### Search for a given ionisation energy among films with (001) faces

The search looked for an ionisation energy of 5.86 eV, within 0.10 eV, among 12 films with (001) faces. Each candidate was calculated in turn in the unnamed plane-wave code at the PBEsol level.

Earlier calculations had given the band gap for each candidate, listed in the table below.

| candidate | crystal structure | film | band gap (eV) |
|---|---|---|---|
| CdO(001) | P4_2/mnm | 7.2 Å | 0.63 |
| GdGaO3(001) | C2/m | 5.8 Å | 1.86 |
| HfO2(001) | rutile | 4.8 Å | 2.55 |
| BeInN(001) | Cmce | 5.0 Å | 0.86 |
| MoPbO4(001) | I4_1/a | 6.0 Å | 3.02 |
| LaRhO3(001) | Pnma | 5.4 Å | 0.15 |
| GdScO3(001) | Pnma | 8.2 Å | 2.93 |
| ZrS2(001) | P2_1/c | 12.4 Å | 0.97 |
| Ge2PbSe3(001) | – | 9 Å, Ge at the surface | 0.60 |
| ZrSeO(001) | P2_13 | 11.6 Å | 1.43 |
| GeTe(001) | P4/nmm | 13.3 Å | 0.40 |
| ZrO2(001) | Pnma | 14.5 Å | 3.83 |

In earlier results for films with (001) faces, those with a larger band gap tended to have a higher ionisation energy. Candidates were chosen with this in mind.

For the first candidate, ZrSeO(001), the result was 4.50 eV. Since the value fell short of the target, the next candidate was GdScO3(001), with a larger band gap of 2.93 eV. Its result was 5.77 eV. As this crystal met the target of 5.86 eV, it was taken as the result of the search.